Let me now determine at which biaxial strain in the (0001) plane the volume per atom of Al2Ga3N5 (R3m) equals 11.17 Å³ to within 0.02 Å³. I calculate it with r2SCAN, running VASP. The runs I have available cover -0.75, 0, +0.75 and +1.5 % and nothing in between.

Starting at 0 %, I find 11.03 Å³.
I have a value that is too low. Because stretching a crystal usually gives it more volume, the next setting to try is +1.5 %, and it yields 11.30 Å³.
The linear estimate from the last two runs is about +0.78 %. The nearest setting I can use is +0.75 %, and there I obtain 11.16 Å³.
That meets the target 11.17 Å³ within the tolerance, and I stop.